Question: which of 11 crystals of space group P-6m2 that contain ruthenium has a Young's modulus of 435.4 GPa, within 9.0 GPa? The Young's modulus is calculated for one candidate at a time, with PBEsol in the unnamed plane-wave code.

Listed here: formation energy for every candidate, taken from earlier calculations.

```
candidate  formation energy (eV/atom)
VRuGe                         −0.2666
Ru6WMo                        −0.0630
RuMoGe                        −0.1916
CuRu5                          0.0902
NbRuMoC                       −0.1970
TaNbRuC                       −0.4106
TaRuWC                        −0.2192
TaRuGe                        −0.3905
NbRuGe                        −0.4342
Ir3Ru3W2                      −0.2839
PtRu5                          0.0075
```

For crystals of space group P-6m2 that contain ruthenium, earlier results link a higher formation energy with a higher Young's modulus in most cases. Candidates are picked with this in mind. Beginning with TaNbRuC gives 263.5 GPa. The result lies below the target. The next candidate therefore has a higher formation energy: RuMoGe, at −0.1916 eV/atom, which gives 270.0 GPa. To bring the value up, PtRu5 is chosen (formation energy 0.0075 eV/atom, higher). Result: 437.0 GPa. This crystal fits the target, and the search ends after three runs.